Crystals with the zinc-blende structure: looking for a chosen band gap

Among 9 crystals with the zinc-blende structure, we want one whose band gap comes to 0.947 eV, within 0.100 eV. Calculations run one candidate at a time with rSCAN in VASP. The crystal structures used here had been relaxed beforehand with r2SCAN. The mean atomic mass of each candidate is known beforehand and is shown below.

```
candidate  mean atomic mass (u)
NbSi                       60.5
MgSe                       51.6
GaSb                       95.7
InSb                      118.3
SiC                        20.0
GeC                        42.3
GaN                        41.9
BeSe                       44.0
GaAs                       72.3
```

Past results for crystals with the zinc-blende structure point the way: a higher mean atomic mass has mostly come with a smaller band gap, and the choice follows from that. First up is GaSb, with a band gap of 0.366 eV. That is too low, so a crystal with a lower mean atomic mass is next: GaAs, whose mean atomic mass is 72.3 u. It gives 0.907 eV. This crystal meets the requirement, which finishes the search after two runs.